This entry tracks a search over strain along [001] under uniaxial stress for NbI2O (C2). The target is a minimum direct gap of 1.180 eV within 0.006 eV, and each run uses r2SCAN+rVV10 in the unnamed plane-wave code. Available settings for the runs: -3, -2, -1 and 0 %, and no others.

At −1 %, the first calculation returns 1.110 eV. This falls short of the target, but a single result does not fix the direction, so the second calculation is placed at 0 %. It comes out at 1.071 eV. From the last two runs, a linear estimate gives roughly −2.8 %. The closest setting that can be run is −3 %, and it yields 1.182 eV. That meets the target: −3 % gives 1.182 eV, after three runs in total.